This section looks for the strain along [010] under uniaxial stress at which HfTi3O8 (Immm) has an effective hole mass of 2.8 mₑ. A deviation of 0.1 mₑ is allowed. The calculations use r2SCAN in the unnamed plane-wave code. A relaxation with PBE was done first. The calculations here use the resulting structures. The calculations can only be done at -0.75, 0, +0.75 and +1.5 %.

A first run is made at 0 %. It gives 2.5 mₑ. The first result is too low. It is not yet clear which way to go. To find out, a run at +1.5 % follows. It gives 3.1 mₑ. A linear estimate from the last two runs puts the target near +0.75 %. The closest setting I can use is +0.75 %. The result there is 2.8 mₑ. This is within the tolerance. The search is complete.